## A screen of crystals that contain phosphorus by Debye temperature

Which of 9 crystals that contain phosphorus has a Debye temperature of 445.3 K, within 7.0 K? The Debye temperature is calculated for one candidate at a time. The calculations use PBE+D3(BJ) in SIESTA 5.4.2.

The table below shows the mean nearest-neighbour distance for each candidate. These values come from earlier calculations.

```
candidate,structure,mean nearest-neighbour distance (Å)
Al2AsP,R3m,2.3962
Ga4As3P,P-43m,2.4254
AlP,zinc blende,2.3701
Ga2AsP,P-4m2,2.4072
InBSbP,R3m,2.2035
InBAsP,R3m,2.1560
GaP,zinc blende,2.3717
K4AgAuP2,C2/m,2.8614
Mg2PCl,R3m,2.4763
```

The choice is guided by earlier results. In crystals that contain phosphorus, the mean nearest-neighbour distance and the Debye temperature mostly move in opposite directions. A larger mean nearest-neighbour distance points to a lower Debye temperature.

The first calculation is for AlP. It gives a Debye temperature of 541.8 K.

The result is above the target. A crystal with a larger mean nearest-neighbour distance is needed. Ga4As3P has a mean nearest-neighbour distance of 2.4254 Å, and it gives 354.9 K.

A straight line through the last two results puts the target at a mean nearest-neighbour distance of about 2.3987 Å. Among the crystals left, Al2AsP comes nearest, at 2.3962 Å. It gives 446.9 K.

The search ends here. This crystal is the one sought.